Goal: among 10 crystals that contain titanium, find one whose density is 7.309 g/cm³ within 0.200 g/cm³. Method: PET-MAD-S 1.6 calculations in UPET 0.3.1, one candidate after another. The following table shows each candidate with its known mean atomic mass.

| candidate | structure | mean atomic mass (u) |
|---|---|---|
| TiVSi2 | Cmmm | 39 |
| ZrTiSiGe | Pmmm | 60 |
| ZrTiSi3Ge | C222 | 49 |
| Ti2Ta2Si3Ge | Pm | 77 |
| BaCaTi2O6 | I-42m | 37 |
| Ti2TaC3 | Immm | 52 |
| SrTiO3 | P6_3/mmc | 37 |
| Hf2TiTaNbC5 | Imm2 | 74 |
| Ba2TiSnO6 | Amm2 | 54 |
| TiWN2 | P-6m2 | 65 |

The choice is guided by earlier results for crystals that contain titanium. In these, the crystals with a higher mean atomic mass mostly also have a higher density.

1. Candidate 1 is BaCaTi2O6, with a calculated density of 5.091 g/cm³.
2. This is too low, so the next candidate should have a higher mean atomic mass. We take Ti2TaC3, whose mean atomic mass is 52 u. It gives 8.218 g/cm³.
3. From the last two results, a straight line points to a mean atomic mass near 48 u. ZrTiSi3Ge is nearest among those left, with 49 u, and gives 5.191 g/cm³.

No crystal was found. To see why the search stops, compare two facts. First, the results so far and the search rule require a mean atomic mass between 49 u and 52 u. Second, none of the candidates not yet tried lies in that range. The result nearest to the range was 8.218 g/cm³, for Ti2TaC3.